Searching films that contain carbon for a chosen electron affinity

Which of 15 films that contain carbon has an electron affinity of 0.639 eV, within 0.100 eV? To answer this, we calculate the electron affinity with r2SCAN in VASP, one candidate at a time. These calculations start from structures that had been relaxed with PBE, not with the method used for the values themselves. Each candidate's band gap has been calculated before, and the values are summarised below.

```
candidate        crystal structure              film  band gap (eV)
Si3SnC4(11-20)                 R3m             8.1 Å          0.244
GeSiC2(110)                  I-42d  11.1 Å, H-capped          2.375
Si4GeC3(010)                    Cm             8.1 Å          0.690
Y3C2I(11-20)                 P-3m1             7.5 Å          0.716
Ge3C(11-20)                    R3m             3.7 Å          0.591
Sc2CS(11-20)                  P3m1             5.7 Å          1.286
TaSiC2(11-20)                  R3m             6.4 Å          0.308
SiGe2Sn3C6(010)                 Cm            15.3 Å          0.640
WSiC2(11-20)                   R3m             6.2 Å          0.164
GePb3C2(11-20)                P3m1             4.0 Å          0.629
Si2Ge2SnC(010)                  Cm             7.4 Å          0.397
Li2CO3(001)                   C2/c            11.5 Å          5.756
Si5PbC6(10-10)                P31m            14.4 Å          1.809
Si2C(100)                     Imm2             9.7 Å          0.663
SiC(10-10)                wurtzite   5.4 Å, H-capped          3.853
```

Among films that contain carbon, earlier results show a general pattern: where the band gap is larger, the electron affinity is mostly smaller. This helps guide the search.

The search starts with Y3C2I(11-20), which gives 2.153 eV. This is too high, so a crystal with a larger band gap comes next: GeSiC2(110), with 2.375 eV. It gives 2.595 eV. The result for GeSiC2(110) moved away from the target, against the rule of thumb. So the band gap is not all that counts. The search continues. Since the value is too high, we try SiC(10-10), which has a larger band gap (3.853 eV). It gives 1.402 eV. This is above the target. A larger band gap should help. Li2CO3(001) has a band gap of 5.756 eV, and its result is 0.661 eV. That is close enough to 0.639 eV, and the search ends with this crystal.